Which thickness of a film with (001) faces gives MoGe2 (I4/mmm) the wanted density of states near the Fermi level

The task is to find the thickness of a film with (001) faces at which MoGe2 (I4/mmm) has a density of states near the Fermi level of 0.48 states/eV per atom, to within 0.04 states/eV per atom. The calculations use PBE in FLEUR MaX-R8.1. The geometries used here come from earlier relaxations with PBEsol. The choice of settings is limited to 4.1, 8.2, 12.3 and 16.4 Å.

A first run at 4.1 Å returns 1.33 states/eV per atom. The first result, taken at an end of the range, was too high. This leaves only one direction open. Running with 12.3 Å gives 0.62 states/eV per atom. The direction was right, the step too short. Going further to 16.4 Å gives 0.49 states/eV per atom. The result lies within the tolerance, and the target of 0.48 states/eV per atom is met after three runs.